Search for a target formation energy among crystals that contain palladium

We search 12 crystals that contain palladium for a formation energy of −0.319 eV/atom, allowing a tolerance of 0.020 eV/atom. Each candidate is treated individually with GPAW 26.7.0 at the PBE level.

For each candidate, the volume per atom has been determined in earlier calculations. These values are collected below.

\begin{tabular}{lrr}
\hline
candidate & structure & volume per atom (Å³) \\
\hline
Ni3PdGe4 & Pm & 14.441 \\
LaGa6Pd & P4/mmm & 19.634 \\
NiPd & P-3m1 & 13.325 \\
CoNiPdPt & P4mm & 13.375 \\
Ni2Pd2Te2SeS & P3m1 & 18.264 \\
CuPd3 & Pmmm & 14.619 \\
GaAuPdSb & P3m1 & 20.465 \\
MnFe2Pd3 & P2/m & 14.252 \\
Ni3Pd & Pmmm & 12.114 \\
NaAgPdH4 & P4/nmm & 12.084 \\
Nb4Pd3P8 & P-4m2 & 15.431 \\
Cd3Pd & Cu3Au type & 19.086 \\
\hline
\end{tabular}

Among crystals that contain palladium, previous calculations indicate that a larger volume per atom generally accompanies a lower formation energy, and the selection is made accordingly.

For the first candidate, Cd3Pd, the calculation yields −0.214 eV/atom.

With the result too high, GaAuPdSb is selected for its larger volume per atom (20.465 Å³). Its calculated value is −0.306 eV/atom.

Accordingly, this is the crystal in question, and the search ends here.